The task is to find the strain along [111] under uniaxial stress at which AlB3P4 (P-43m) has a minimum direct gap of 1.498 eV, to within 0.005 eV. I use G0W0@PBEsol in VASP for the runs. The geometries come from a prior relaxation carried out with PBEsol. Runs are possible at 0, +0.5, +1 and +1.5 %, and at no settings outside this list.

At 0 %, the first calculation yields 1.523 eV.

Because the first run, at the end of the range, gave a value that was too high, I could only move in one direction. I chose +1 % and obtained 1.463 eV.

A linear estimate from the last two runs puts the target near +0.42 %, so I run at +0.5 %, the closest setting available. It gives 1.498 eV.

The search is complete after three runs, as the result falls within the tolerance.